One of 10 crystals that contain strontium is to be identified whose elastic constant C44 comes to 80 GPa, within 3 GPa. The candidates are calculated in turn with PBEsol in the unnamed plane-wave code.

The following table lists the candidates together with their formation energy, taken from earlier calculations.

| candidate | structure | formation energy (eV/atom) |
|---|---|---|
| Sr2ZrHfO6 | P4/mmm | −3.3506 |
| SrMnSO6 | P312 | −1.8546 |
| Sr2Cu2SeSF2 | P4mm | −2.0920 |
| SrSn2Sb2 | P-3m1 | −0.3161 |
| SrIn2Ag | P4/mmm | −0.2662 |
| BaSrBiCl | P4/mmm | −1.5185 |
| Sr3V2O8 | R-3m | −2.9340 |
| BaSrSbCl | P4/mmm | −1.6023 |
| BaSrHfTiO6 | P4/nmm | −3.3013 |
| BaSrAsCl | P4/mmm | −1.6821 |

For crystals that contain strontium, previous calculations indicate that the elastic constant C44 is mostly lower where the formation energy is higher. The candidates are selected on this basis.

1. For SrMnSO6, the first candidate, the calculation gives 49 GPa.
2. This is too low, so a crystal with a lower formation energy is taken next: Sr3V2O8, with a formation energy of −2.9340 eV/atom. It gives 31 GPa.
3. The result for Sr3V2O8 moved away from the target, contrary to the rule of thumb, so the formation energy alone does not determine the outcome. The search continues. Being below the target, the result points to a crystal with a lower formation energy. For Sr2ZrHfO6, with −3.3506 eV/atom, the calculation gives 78 GPa.

The target is met by Sr2ZrHfO6, whose result is 78 GPa. In all, three runs were required.